For ZnCdO2 (P3m1), we look for the pressure that brings the density to 6.525 g/cm³, allowing a deviation of 0.050 g/cm³, and we do so by running PET-OMAD-S calculations in UPET. The only settings at which we can run the calculation are 0, 5, 10 and 20 GPa.

At 0 GPa, the first calculation gives a value of 6.285 g/cm³. We know that pressure raises the density. With the current value too low, this points us toward 10 GPa, and the run there gives 6.780 g/cm³. A linear estimate from the last two runs places the target near 4.8 GPa. The nearest setting we can use is 5 GPa, and there the calculation gives 6.545 g/cm³. This meets the target of 6.525 g/cm³ within the tolerance, which brings the search to an end.

All of the runs described above appear in the table below, which keeps them in the order in which they were made.

```
pressure (GPa)  density (g/cm³)
0                         6.285
10                        6.780
5                         6.545
```